Which of 13 crystals of space group R-3m has a Young's modulus of 129 GPa, within 6 GPa? Candidates are calculated one at a time with SevenNet-0 in SevenNet. The mean nearest-neighbour distance of every candidate is known from earlier calculations and is listed below.

```
candidate    mean nearest-neighbour distance (Å)
HfZn3Ga3                                  2.8032
Ti4CrN5                                   2.1024
CoCu5S8                                   2.2566
Zn2Co3Ni3C2                               2.0269
Fe3Co3S8                                  2.1801
LaY4P5                                    2.8594
ZrPbN2                                    2.3893
ScGaN2                                    2.1845
TiTaW2Mo4                                 2.7172
HfNbB2                                    2.3614
MgGeN2                                    2.1114
Ti3Mo2                                    2.7124
Zn2AlIn3O8                                2.0347
```

For crystals of space group R-3m, the Young's modulus is mostly lower where the mean nearest-neighbour distance is larger, according to earlier results. The next candidate is chosen on this basis.

The first candidate is LaY4P5, with a Young's modulus of 106 GPa.

The result lies below the target, so the search moves to a smaller mean nearest-neighbour distance. TiTaW2Mo4, at 2.7172 Å, gives 132 GPa.

This crystal is the match, found after two runs.